## Finding the pressure that gives ZnCdTe2 (P-4m2) a chosen mean nearest-neighbour distance

Using MACE-MPA-0+D3(BJ) in MACE 0.3.16, we look for the pressure that brings the mean nearest-neighbour distance of ZnCdTe2 (P-4m2) to 2.633 Å, within 0.004 Å. Calculations are available at 0, 1.5, 3 and 4.5 GPa and at no other settings.

The first run, at 0 GPa, gives 2.706 Å. We know that pressure usually brings the atoms closer together. With the current value too high, this points to 3 GPa as the next setting, which gives 2.656 Å.

If we draw a straight line through the last two results, it meets the target at roughly 4.4 GPa. We use the closest setting, 4.5 GPa, and obtain 2.635 Å. With this result close enough to 2.633 Å, the search ends after three runs.

Here is an overview of all the runs, given in the same order as they were made.

```
pressure (GPa)  mean nearest-neighbour distance (Å)
0                                             2.706
3                                             2.656
4.5                                           2.635
```